## Search among crystals that contain magnesium for a target volume per atom

Target: volume per atom of 17.31 Å³ (tolerance 0.40 Å³). Candidates: 10 crystals that contain magnesium. Method: r2SCAN+D3(BJ), GPAW 26.7.0, one candidate per run. Known values of mean atomic mass for all candidates:

```json
[
  {"candidate": "MgSnO2", "structure": "Pm", "mean atomic mass (u)": 44},
  {"candidate": "CaMg2PN", "structure": "P4/mmm", "mean atomic mass (u)": 27},
  {"candidate": "MgCd2Se3", "structure": "P3m1", "mean atomic mass (u)": 81},
  {"candidate": "MgCu", "structure": "CsCl type", "mean atomic mass (u)": 44},
  {"candidate": "MgAu", "structure": "CsCl type", "mean atomic mass (u)": 111},
  {"candidate": "Mg2C", "structure": "antifluorite", "mean atomic mass (u)": 20},
  {"candidate": "MgSiAs2", "structure": "P3m1", "mean atomic mass (u)": 51},
  {"candidate": "CaMg2SbN", "structure": "P4/mmm", "mean atomic mass (u)": 45},
  {"candidate": "MgAg", "structure": "CsCl type", "mean atomic mass (u)": 66},
  {"candidate": "CsMgF3", "structure": "cubic perovskite", "mean atomic mass (u)": 43}
]
```

Trend used for selection, valid for crystals that contain magnesium: a higher mean atomic mass usually goes with a larger volume per atom, according to earlier results.

1. For CaMg2PN, the first candidate, the calculation gives 16.32 Å³.
2. Since the value is below the target, CsMgF3 is chosen for its higher mean atomic mass (43 u). Result: 14.64 Å³.
3. With CsMgF3, the search moved away from the target, showing that mean atomic mass is not all that counts. Since the value is below the target, MgAg is chosen for its higher mean atomic mass (66 u). Result: 17.56 Å³.

The result matches 17.31 Å³, so this crystal is the one sought. The search ends after three runs.